There are 13 crystals that contain silicon to choose from. We want one whose band gap is 2.039 eV, to within 0.200 eV. The band gap is calculated for each candidate in turn, with GPAW at the WC level. Earlier calculations give the formation energy of each candidate. The table below lists them.

<table>
<tr><th>candidate</th><th>structure</th><th>formation energy (eV/atom)</th></tr>
<tr><td>SiPb6O8</td><td>F-43m</td><td>-1.450</td></tr>
<tr><td>SiGe6O8</td><td>F-43m</td><td>-1.497</td></tr>
<tr><td>SiO2</td><td>P3_221</td><td>-2.770</td></tr>
<tr><td>Fe6SiGe2</td><td>P-62m</td><td>-0.212</td></tr>
<tr><td>ZrSi5C6</td><td>P31m</td><td>-0.166</td></tr>
<tr><td>Al2InSi3C3N3</td><td>P31m</td><td>-0.595</td></tr>
<tr><td>TiMoSi</td><td>half-Heusler</td><td>0.284</td></tr>
<tr><td>Ga2CdSiAs4</td><td>I-42m</td><td>-0.197</td></tr>
<tr><td>Fe6SiPb</td><td>R-3m</td><td>0.046</td></tr>
<tr><td>SiO2</td><td>rutile</td><td>-2.715</td></tr>
<tr><td>Na2PtSi2</td><td>P-3m1</td><td>0.140</td></tr>
<tr><td>Si5PbC6</td><td>P31m</td><td>0.071</td></tr>
<tr><td>HfSiN2</td><td>P4/mmm</td><td>-0.672</td></tr>
</table>

For crystals that contain silicon, earlier results link formation energy and band gap. As the formation energy rises, the band gap usually falls. The choice follows that link. For HfSiN2, the first candidate, we get 0.000 eV. The result is below the target. The next candidate should have a lower formation energy. We take SiGe6O8, whose formation energy is -1.497 eV/atom, and get 2.286 eV. Drawing a straight line through the last two results gives a formation energy of about -1.408 eV/atom. We pick SiPb6O8, whose formation energy of -1.450 eV/atom is closest. It gives 2.086 eV. This is the crystal the search was after. It took three runs to find it.